## Setting the uniaxial stress of SnSb (rock salt) through the strain along [001] under uniaxial stress

Calculations with SCAN in VASP are used to find at which strain along [001] under uniaxial stress the uniaxial stress of SnSb (rock salt) comes to 1.29 GPa, within 0.10 GPa. The choice of setting is limited to -1, -0.5, +0.5 and +1 %.

At -0.5 %, the first run gives -0.73 GPa.

So far the value is too low. We know that more stretching needs more tensile stress. The search therefore moves to +0.5 % and obtains 0.68 GPa.

A straight line through the last two runs reaches the target at about +0.93 %. The nearest available setting is +1 %. It gives 1.33 GPa.

This is within the tolerance, so the search ends.